Problem: at which biaxial strain in the (001) plane does the density of Sc2TaVO8 (I-4) reach 6.019 g/cm³, within 0.020 g/cm³? Calculations with PBEsol in the unnamed plane-wave code answer this. Results can be obtained for -1.5, 0, +1.5 and +3 %, and for no other settings.

Starting at 0 %, the result is 5.905 g/cm³. Next step: −1.5 %, chosen because the value is too low and stretching a crystal usually lowers its density. This run gives 6.017 g/cm³. Since this lies within the tolerance of the target value, no further runs are needed.